# Screening crystals of the NiAs type for a target Fermi velocity

To find a crystal among 9 crystals of the NiAs type with a Fermi velocity of 4.60 ×10⁵ m/s (within 0.20 ×10⁵ m/s), candidates were calculated one after another at the SCAN level using VASP. From earlier calculations, the mean nearest-neighbour distance is available for all candidates. These values are listed below.

| candidate | mean nearest-neighbour distance (Å) |
|---|---|
| NiAs | 2.409 |
| TaS | 2.505 |
| SbS | 2.888 |
| VS | 2.375 |
| NiBi | 2.670 |
| PdSn | 2.731 |
| TiN | 2.120 |
| NiSb | 2.569 |
| PtSb | 2.735 |

The choice among the candidates is guided by earlier results for crystals of the NiAs type, in which a larger mean nearest-neighbour distance mostly came with a higher Fermi velocity.

A first calculation for NiBi gives 6.45 ×10⁵ m/s. Being too high, this led us to a candidate with a smaller mean nearest-neighbour distance, namely NiAs (2.409 Å), for which the calculation gives 6.59 ×10⁵ m/s. The value for NiAs departs further from the target, against the expected trend, so the mean nearest-neighbour distance is evidently not the only factor. With the result above the target, we turned to TiN, whose mean nearest-neighbour distance of 2.120 Å is smaller, and found 4.63 ×10⁵ m/s. This matches the target of 4.60 ×10⁵ m/s within the tolerance, so this crystal is the one in question.